**The pressure at which InB2SbN2 (P3m1) reaches a target lattice parameter a**

We want to find the pressure at which the lattice parameter a of InB2SbN2 (P3m1) reaches 2.790 Å, within 0.002 Å. We answer this with calculations using r2SCAN+rVV10 in VASP 6.6.1. The runs are limited to 0, 1.5, 3 and 6 GPa.

The first result, at 1.5 GPa, is 2.785 Å. The result was too low, so the setting had to change. From physics, pressure usually shortens the lattice parameters. This points to 0 GPa, which gave 2.793 Å. The search ends without a match. The target is 2.790 Å. The results for 0 GPa and 1.5 GPa lie on either side of it, but neither is close enough. The best is 0 GPa, which gave 2.793 Å. Linear interpolation puts the target at about 0.6 GPa.